### The minimum optical phonon frequency of Ca3SnO (Pm-3m) as the shear strain between [001] and [110] is varied

This section finds the shear strain between [001] and [110] that gives Ca3SnO (Pm-3m) a minimum optical phonon frequency of 94.94 cm⁻¹, within 1.00 cm⁻¹. All runs used PBEsol as implemented in GPAW 26.7.0. Only 0, +2.25, +4.5 and +6.75 % are available as settings for the runs.

The first run, at 0 %, gives 115.57 cm⁻¹. An extreme setting was tried first. It gave a value that was too high, which left settings on one side only. The second run, with +2.25 %, gave 109.13 cm⁻¹. From a straight line through the last two results, the target lies at about +7.2 %. At +6.75 %, the closest setting, the value is 94.68 cm⁻¹. This is within the tolerance, and the search ends.

The following table gives every run, in the order in which it was carried out.

```
strain (%)  min. optical phonon at Γ (cm⁻¹)
0                                    115.57
2.25                                 109.13
6.75                                  94.68
```